Searching crystals of 5 elements for a target minimum direct gap

We look among 9 crystals of 5 elements for a minimum direct gap of 3.37 eV, within 0.08 eV. The minimum direct gap is computed for a single candidate at a time, using PBE in GPAW.

Past calculations have worked out the volume per atom for each of these crystals. The table below collects them.

| candidate | volume per atom (Å³) |
|---|---|
| Li2CuTeS3I (Cm) | 24.4 |
| Mg3WPb3Sb2O14 (P321) | 15.9 |
| BaCaYNbO6 (F-43m) | 14.9 |
| SrLaTlWO6 (F-43m) | 16.1 |
| SrZrSnPbO6 (I-4) | 14.0 |
| SrCaZrTiO6 (F-43m) | 13.1 |
| NaLiNbSbS6 (R3) | 25.4 |
| BaSrHfSnO6 (I-4) | 14.3 |
| BaCaYBiO6 (F-43m) | 15.8 |

A rule of thumb guides the next pick. In earlier results for crystals of 5 elements, those with a larger volume per atom mostly have a smaller minimum direct gap.

1. We start with Mg3WPb3Sb2O14. The result is 2.57 eV.
2. The result is below the target. We turn to a crystal with a smaller volume per atom: SrZrSnPbO6, at 14.0 Å³. Its result is 3.31 eV.

The result is within the tolerance of the target value. This crystal is the answer.